We want the share of Mg replaced by Cd that brings the volume per atom of MgCl2 (CdI2 type) to 22.02 Å³. A deviation of up to 0.10 Å³ is accepted. The runs use PBE+D3(BJ), in VASP 6.6.1. Bear in mind that the runs are limited to 0, 33.3, 66.7 and 100 %.

We start at 66.7 %. The result is 24.03 Å³. The value is above the target. To find out which way to move, we add a run at 100 %. This gives 24.91 Å³. That took us further from the target. A run on the other side, at 33.3 %, gives 23.05 Å³.

Right direction, too small a step. The next run is at 0 %, further on, and gives 21.99 Å³. This meets the target of 22.02 Å³. We stop here. To hit 22.02 Å³ exactly, one would need about 0.9 %, by interpolation between the runs.

All of these runs are collected in the following table. They appear in the order they were carried out.

| share replaced (%) | volume per atom (Å³) |
|---|---|
| 66.7 | 24.03 |
| 100 | 24.91 |
| 33.3 | 23.05 |
| 0 | 21.99 |